## The strain along [100] under uniaxial stress at which TiNbV2O8 (Pmmm) reaches a target transverse strain

Using PBE in VASP 6.6.1, we look for the strain along [100] under uniaxial stress at which the transverse strain of TiNbV2O8 (Pmmm) comes to 0.512 %, with a tolerance of 0.050 %. The calculations are possible at -1.6, -0.8, +0.8 and +1.6 % and at no other setting.

We begin with a run at +0.8 %, which gives −0.258 %.

The current value is too low, and a crystal that is stretched in one direction usually shrinks across it. The next setting is therefore −1.6 %. It returns 0.510 %. The result falls within the tolerance, so no further run is needed.